**Setting the mean nearest-neighbour distance of WS2 (P6_3/mmc) through the pressure**

For WS2 (P6_3/mmc), the aim is to find the pressure at which the mean nearest-neighbour distance becomes 2.395 Å, within 0.001 Å. This was done with PET-OMat-S+D3(BJ), using UPET. I should say that runs are possible at 0, 2, 4 and 6 GPa and at nothing in between.

The first run was at 0 GPa, with a result of 2.407 Å.

The value so far is too high. Since pressure usually brings the atoms closer together, the next setting belongs on the side that corrects this, so I tried 2 GPa, which gives 2.401 Å.

A linear estimate from the last two runs gives about 4.0 GPa. The next run was therefore at 4 GPa, the nearest available setting, with a result of 2.395 Å.

This result is close enough to 2.395 Å, so no further runs are needed. The search took three runs in total.